From a set of 10 crystals that contain fluorine, a crystal with an electronic permittivity of 2.352 (tolerance 0.030) is sought. The calculations are carried out with PBEsol in the unnamed plane-wave code, for one candidate at a time. The table below shows the band gap of each candidate, as obtained in earlier calculations.

| candidate | structure | band gap (eV) |
|---|---|---|
| RbMgF3 | cubic perovskite | 7.14 |
| LiF | rock salt | 9.05 |
| Sc2BiF9 | Cmmm | 4.54 |
| KTiTlF6 | P3m1 | 3.76 |
| K2HF | P4/mmm | 3.90 |
| InF3 | R-3c | 4.17 |
| Rb4NbGaF12 | P-3m1 | 3.41 |
| Sr2CdSe2F2 | P-4m2 | 1.90 |
| KZnF3 | cubic perovskite | 3.71 |
| Cs3RbF4 | Pm-3m | 5.27 |

Previous results for crystals that contain fluorine suggest that the electronic permittivity is mostly lower when the band gap is larger, and the candidates are chosen accordingly. Sr2CdSe2F2 is taken as the starting candidate, and its electronic permittivity is found to be 4.983. Too high, so LiF is tried next, with a larger band gap of 9.05 eV. Its result is 2.088. With the value too low, RbMgF3 is chosen next for its smaller band gap of 7.14 eV. The calculation returns 2.254. A straight line through the last two results puts the target at a band gap of about 6.01 eV. Among the remaining candidates, Cs3RbF4 comes nearest, with 5.27 eV, and it gives 2.357. This is close enough to the target of 2.352, and the search concludes with this crystal after four runs.